## Screening crystals of space group I-43m that contain fluorine for a target maximum atomic spin moment

Which of 10 crystals of space group I-43m that contain fluorine has a maximum atomic spin moment of 3.72 μB, within 0.10 μB? Candidates are calculated one at a time with PBE+U in VASP. From earlier calculations, the candidates have the following values of volume per atom:

| candidate | volume per atom (Å³) |
|---|---|
| Cr4Co3O6F6 | 14.4 |
| Fe3Bi4O6F6 | 16.2 |
| Ni3As4O6F6 | 13.7 |
| Ni3Sb4O6F6 | 14.5 |
| Mn3P4O6F6 | 15.2 |
| Mn3Sb4O6F6 | 16.4 |
| Mn3Bi4O6F6 | 17.0 |
| Zn3Cr4O6F6 | 14.6 |
| Mn4Co3O6F6 | 14.1 |
| Mn3As4O6F6 | 15.7 |

For crystals of space group I-43m that contain fluorine, the maximum atomic spin moment is mostly larger where the volume per atom is larger, according to earlier results. The next candidate is chosen on this basis.

1. First, Mn3Bi4O6F6 is calculated. Its maximum atomic spin moment is 4.64 μB.
2. This is too high, so the next candidate has a smaller volume per atom: Fe3Bi4O6F6, with 16.2 Å³. It gives 3.76 μB.

This crystal is the match, found after two runs.